## Finding the biaxial strain in the (010) plane at which HfZn2SnO6 (P2_1/c) reaches a wanted band gap

This search targets a band gap of 2.0 eV (within 0.1 eV) for HfZn2SnO6 (P2_1/c), varying the biaxial strain in the (010) plane. All runs use PBEsol in GPAW. Runs can be performed at -3, -1.5, 0, +1.5 and +3 %, but not at any intermediate setting.

Starting at 0 %, we obtain 2.4 eV.

That is above the target. A second run, at -1.5 %, gives 2.6 eV and shows the direction.

The last two runs suggest, on a straight line, a setting of about +3.0 %. We use +3 % and get 2.0 eV.

The result falls within the tolerance, and no further runs are needed.